### Choice of biaxial strain in its plane for a target band gap in GeBiSbTe4 (single layer)

For GeBiSbTe4 (single layer) I look for the biaxial strain in its plane that brings the band gap to 0.530 eV within 0.020 eV. The runs are HSE06 calculations done in VASP. For this question I am restricted to runs at 0, +1.2, +2.4 and +3.6 %.

I start at 0 % and obtain 0.648 eV. The first run used a setting at one end of the available range, and its result was too high. Only the settings on one side of it are left, so I run +1.2 % next. It gives 0.538 eV. This is within the tolerance, so I stop here.